Calculations with PBE+D3(BJ) in GPAW 26.7.0 are used to find the pressure at which TaWSe2S2 (P3m1) has a lattice parameter a of 3.2556 Å, within 0.0040 Å. Only the settings 0, 2, 4 and 6 GPa are supported for runs.

The first run, at 0 GPa, gives 3.2884 Å. It is known that pressure usually shortens the lattice parameters. As the value so far is too high, 4 GPa is the appropriate next setting. It yields 3.2472 Å. The results at 0 GPa and 4 GPa lie on either side of the target. A run at 2 GPa, in between, gives 3.2668 Å. Between 2 GPa and 4 GPa the result passes the target of 3.2556 Å, but both values stay outside the tolerance and no further setting is available. The best result is 3.2472 Å, at 4 GPa. A straight line through the two results reaches the target at about 3.1 GPa.